I look for a mean nearest-neighbour distance of 2.136 Å, within 0.010 Å, among 9 crystals that contain titanium. The calculations are done with PBEsol+U in SIESTA, one crystal at a time.

The following table gives the mean atomic mass of the candidates, which is known beforehand.

```
candidate                  mean atomic mass (u)
Ba2TiSnO6 (P4mm)                             54
KLaTi2O6 (I-42m)                             37
TiSi3O8 (R3m)                                22
KLaTi2O6 (Fm-3m)                             37
MgTiO3 (P4mm)                                24
Ba2ZrTiO6 (Fm-3m)                            51
Sr4Zr2HfTiO12 (P4/m)                         48
HfTiPb2O6 (Imm2)                             74
SrTiO3 (cubic perovskite)                    37
```

Earlier results tell me that, for crystals that contain titanium, the mean nearest-neighbour distance mostly follows the mean atomic mass. This guides which candidate I try next.

1. I start with MgTiO3, whose mean nearest-neighbour distance comes out at 1.907 Å.
2. Since the value lies below the target, I choose a crystal with a higher mean atomic mass. This is Sr4Zr2HfTiO12 (48 u), which gives 2.139 Å.

The result lies within the tolerance of the target, which makes this the crystal I wanted.